Finding the biaxial strain in the (001) plane that gives Ba2ZrTiO6 (P4mm) the wanted band gap

The aim was to find the biaxial strain in the (001) plane at which Ba2ZrTiO6 (P4mm) has a band gap of 2.43 eV, to within 0.01 eV, using PBE calculations in ABINIT 10.8.3. Calculations are available only at -2, -1, 0, +1 and +2 %, so the answer is limited to these settings.

At 0 %, the starting point, the result is 2.34 eV.

That falls short of the target. To learn which way to move, we ran a second calculation at -1 %, with a result of 2.38 eV.

From a straight line through the two latest points, the target should lie at about -2.3 %. The closest setting, -2 %, gives 2.43 eV.

The target, 2.43 eV, is thus reached within the tolerance after three runs, and the search ends.

Taken together, the runs described above are shown in the table below in the sequence in which they were done.

| strain (%) | band gap (eV) |
|---|---|
| 0 | 2.34 |
| -1 | 2.38 |
| -2 | 2.43 |